Here the target is a volume per atom of 17.44 Å³ for WMoS4 (P-6m2), within 0.02 Å³, and the quantity we vary is the strain along [11-20] under uniaxial stress. Calculations are done with PBE+D3(BJ) in VASP 6.6.1. Keep in mind that calculations are available only at -2, -1, 0, +1 and +2 %, so the answer has to be one of these settings.

We start at 0 % and obtain 17.34 Å³. So far the result is too low. Recall that stretching a crystal usually gives it more volume. Following that, we try +2 % next and obtain 17.56 Å³. Drawing a straight line through the last two results, we expect the target at about +0.9 %. The nearest setting we can use is +1 %, and it gives 17.45 Å³. That is close enough to the target of 17.44 Å³, and the search ends after three runs.